The question was at which biaxial strain in the (001) plane the mean nearest-neighbour distance of HfMoO5 (Pm) reached 1.8866 Å, within 0.0007 Å. We answered it with PBE calculations in the unnamed plane-wave code. Runs were possible only at -3, -1.5, 0, +1.5 and +3 %.

The search began at 0 %, which gave 1.8884 Å.

So far the result was too high. It is known that stretching a crystal usually moves its atoms apart. That pointed to -1.5 % as the next setting. The run gave 1.8851 Å. -1.5 % and 0 % were neighbouring settings. The target of 1.8866 Å lay between their results. Neither result was within the tolerance. The closer one was -1.5 %, at 1.8851 Å. A straight line between the two results reached the target at about -0.8 %.